### Setting the biaxial strain in the (0001) plane to reach a wanted mean nearest-neighbour distance for SiC (P6_3mc)

We want the biaxial strain in the (0001) plane that brings the mean nearest-neighbour distance of SiC (P6_3mc) to 1.8559 Å, with a tolerance of 0.0020 Å. To find it, we run calculations with r2SCAN in VASP 6.6.1 at several settings. The available settings are limited to -2, -1, 0, +1 and +2 %.

We start at -1 %. The result is 1.8699 Å. With the result too high, we use a piece of physics: stretching a crystal usually moves its atoms apart. That puts the next setting at -2 %, and the calculation gives 1.8558 Å. That is close enough to the target of 1.8559 Å, and we can stop.